The aim is to find the pressure that brings the band gap of Ba2LaTaO6 (Pmm2) to 2.944 eV within 0.020 eV, using PBEsol calculations performed in VASP 6.6.1. The available runs are restricted to the settings 0, 2, 4 and 8 GPa.

The first run, at 8 GPa, gives 1.786 eV. Because the initial run was made at the extreme setting and its value was too low, the search could continue in one direction only. At 4 GPa the value is 2.518 eV. From the last two runs, a linear estimate puts the target at approximately 1.7 GPa. The next run is therefore at 2 GPa, the nearest setting available, and gives 2.895 eV. The last change went the right way but fell short, so the next run is made further on, at 0 GPa. It gives 2.941 eV. With this result the target of 2.944 eV is met within the tolerance, and the search ends.